r2SCAN calculations in VASP are used to find the strain along [001] under uniaxial stress at which the volume per atom of AlWMo2 (Ama2) equals 15.119 Å³ to within 0.020 Å³. Runs are available at -2.4, -1.2, 0, +1.2 and +2.4 % and at no other settings.

Starting at -2.4 %, we get a result of 15.084 Å³. The value obtained so far is too low. Since stretching a crystal usually gives it more volume, the next run uses 0 %, which gives 15.238 Å³.

Between -2.4 % and 0 % the result crosses the target, so the next run is at -1.2 %. It gives 15.160 Å³. No setting reaches the target of 15.119 Å³. It lies between the results for the neighbouring settings -2.4 % and -1.2 %, but neither is within the tolerance. The closest is -2.4 %, with 15.084 Å³. A straight line between the two results would reach the target at about -1.8 %.